B2SbAs (R3m): reaching a target lattice parameter a by varying the pressure

For B2SbAs (R3m), we look for the pressure that brings the lattice parameter a to 3.4512 Å, allowing a tolerance of 0.0030 Å. Each run is an LDA calculation in Quantum ESPRESSO. We are restricted here to a fixed set of settings, namely 0, 2, 4 and 8 GPa.

The first run, at 0 GPa, gives 3.5192 Å. The result is too high. Physics helps with the next choice here: pressure usually shortens the lattice parameters. Following this, we move to 4 GPa, which gives 3.4834 Å. By a linear estimate through the last two runs, the target lies near 7.6 GPa. The run at 8 GPa, the nearest available setting, gives 3.4514 Å. This meets the target: at 8 GPa the value is 3.4514 Å, against the target of 3.4512 Å. The search took three runs.